The question is at which biaxial strain in the (001) plane the mean nearest-neighbour distance of V3B4 (Immm) reaches 1.9416 Å, within 0.0010 Å. I answered it with PBEsol calculations in VASP. The calculations can only be done at -1.6, -0.8, 0, +0.8 and +1.6 %. Any answer has to come from that set.

The first setting tried is 0 %, which gives 1.9460 Å. As the value is too high and stretching a crystal usually moves its atoms apart, the search shifts to -1.6 %. That run gave 1.9346 Å.

A straight-line fit to the last two runs points to about -0.62 %. The nearest setting is -0.8 %, with a result of 1.9416 Å. That sits within the tolerance of the target, so no further runs are needed. Total: three runs.